This section traces a search for the pressure at which the volume per atom of Fe6Si (R-3m) equals 10.526 Å³, within 0.020 Å³, based on PBEsol calculations performed in VASP. It should be kept in mind that the calculations were restricted to 0, 2.5, 5 and 7.5 GPa.

The first run, at 0 GPa, gives 10.739 Å³.

The current value is too high, and the physics offers a clear guide here: pressure lowers the volume per atom. Following this, the search turns to 2.5 GPa, where the value is 10.623 Å³.

Fitting a straight line to the last two results gives an estimate of about 4.6 GPa. The nearest available choice is 5 GPa, where the calculation returns 10.516 Å³.

The value falls within the tolerance, and the search stops here, having used three runs.